### Share of As replaced by Te needed for a given lattice parameter a in WMoAs2P2 (Cm)

Which share of As replaced by Te gives WMoAs2P2 (Cm) a lattice parameter a of 11.55 Å, to within 0.02 Å? PBEsol runs in VASP settle this. Only the settings 0, 8.33, 12.5 and 25 % are available for runs.

Starting at 25 %, the result is 11.59 Å. An extreme setting was tried first, and its value is too high. The search therefore moves to the remaining side, starting with 8.33 %, which yields 11.48 Å. The target lies between the results at 8.33 % and 25 %, so the next run is at 12.5 %. It gives 11.50 Å. Neither 12.5 % nor 25 %, which are neighbours, gives a result within the tolerance of the target, although 11.55 Å lies between their results. The best is 25 % at 11.59 Å. Interpolating linearly gives about 19.4 % for the target.